The following runs, performed with PBE in VASP, seek the strain along [001] under uniaxial stress that brings the mean nearest-neighbour distance of Ti2Si3Ge (C222) to 2.538 Å, with a tolerance of 0.002 Å. Calculations are available only at the following settings: -0.75, 0, +0.75 and +1.5 %.

The first run, at 0 %, gives 2.549 Å. So far the result is too high. It is known that stretching a crystal usually moves its atoms apart. The search therefore moves to -0.75 %, which yields 2.537 Å. This lies within the tolerance around the target of 2.538 Å, and the search ends after two runs. If the runs are interpolated, a value of precisely 2.538 Å corresponds to a setting of approximately -0.688 %.